The isotopically pure lattice thermal conductivity at 300 K of NaF (rock salt) depends on the biaxial strain in the (001) plane. Target: 16.01 W/(m K), tolerance 0.20 W/(m K). Each run is a PBEsol calculation in Quantum ESPRESSO 7.5. The calculations cover -0.5, 0, +0.5 and +1 %. No other settings are available.

At 0 %, the first calculation gives 15.33 W/(m K). The result falls short. A second setting is needed to see the slope. At −0.5 % we get 16.14 W/(m K). The result is close enough to 16.01 W/(m K). The search ends here, after two runs. An exact 16.01 W/(m K) would fall near −0.420 %, interpolated between runs.